The task is to find which of 13 crystals that contain molybdenum has a density of 8.716 g/cm³, to within 0.300 g/cm³. Calculations with PBEsol in VASP give the density of one candidate at a time. The following table gives the known mean atomic mass of all candidates.

```
candidate  structure  mean atomic mass (u)
ZrTa2MoC2       P3m1                  95.5
TiMoSi4         C2/m                  42.7
CrMo2N3          R-3                  47.7
ZrMoO5            Pm                  38.2
TaMoCN           R3m                  75.7
Nb2Mo3N5       P-6m2                  54.4
Fe3Mo3Sn2       R-3m                  86.6
MoSnS4          Cmmm                  57.1
TiMoGe         P-62m                  72.1
TaNb2Mo3      P4/mmm                 109.1
TiAlWMo        F-43m                  88.7
NbRuMo2       P4/mmm                  96.5
HfTiMoN3        Imm2                  60.7
```

The search draws on a trend among crystals that contain molybdenum: in earlier results, those with a higher mean atomic mass mostly show a higher density.

The first candidate is TiAlWMo, and its density is 9.629 g/cm³. Since the value is too high, the search moves to TaMoCN, whose mean atomic mass is lower at 75.7 u. Its result is 11.815 g/cm³. The result for TaMoCN moves away from the target, against the rule of thumb, so the mean atomic mass is not all that matters. The search goes on. Since the value is too high, the search moves to CrMo2N3, whose mean atomic mass is lower at 47.7 u. Its result is 8.595 g/cm³. This crystal is the one the search looks for, so the search ends.